### A screen of crystals of three elements for a target band gap

The target is a band gap of 3.1 eV, within 0.1 eV. The candidates are 9 crystals of three elements. One candidate at a time is calculated with r2SCAN+D3(BJ)-ATM in the unnamed plane-wave code.

Each candidate has a volume per atom from earlier calculations. These values are collected in the table.

```
candidate,volume per atom (Å³)
SnSiO4 (Cmmm),9.8
LaGaAu (P6_3/mmc),23.5
MgSnO2 (Imma),16.4
SrTiO3 (P4mm),11.9
Ga3InAs4 (P-43m),23.8
GaInS3 (R32),20.0
Al6As5P (P31m),22.2
Ta2CN (P3m1),13.4
ScAlO3 (R3c),9.7
```

This search draws on earlier results for crystals of three elements. In those, the band gap was mostly smaller when the volume per atom was larger. The next candidate is chosen accordingly.

Candidate one is Ta2CN. The calculated value is 0.0 eV. A result that is too low calls for a smaller volume per atom. The candidate ScAlO3 has 9.7 Å³. It yields 5.3 eV. The linear estimate from the last two results is a volume per atom of roughly 11.2 Å³. SrTiO3, with 11.9 Å³, is the closest of those left, and its result is 2.3 eV. The last two results, joined by a straight line, suggest a volume per atom of about 11.3 Å³. Among those left, SnSiO4 (9.8 Å³) is closest, and it gives 3.1 eV. The crystal matches the target within the tolerance. No further candidates are needed.